Among 11 crystals that contain cadmium, a crystal with a minimum optical phonon frequency of 22.7 cm⁻¹, within 2.0 cm⁻¹, was sought. Candidates were calculated one after another with PBEsol in the unnamed plane-wave code.

Values of the bulk modulus, taken from earlier calculations, were available for all candidates and are listed below.

```
candidate    structure  bulk modulus (GPa)
CdHgTeS            R3m               47.57
YCdGe         P6_3/mmc               75.79
ZnCd4Te4Se       I-4m2               44.82
Mg2Zn2CdSe5      I-4m2               54.60
In2CdSiO6          R-3              157.85
Zn2Cd4SeS5        P3m1               62.89
Mg2ZnCd2S5        Imm2               62.69
CdAgN            P-6m2               93.24
Sr2CdSe2F2       P-4m2               54.70
ZnCd2C3N6         C2/m              105.13
AlCd2AuSe4       I-42m               59.92
```

For crystals that contain cadmium, earlier results showed that the minimum optical phonon frequency was mostly higher where the bulk modulus was higher. The search made use of this. Calculation began with Sr2CdSe2F2, whose minimum optical phonon frequency came out at 60.9 cm⁻¹. Since the value was above the target, the search moved to a lower bulk modulus with CdHgTeS, at 47.57 GPa, which gave 23.2 cm⁻¹. With this result, the crystal that had been sought was found after two runs.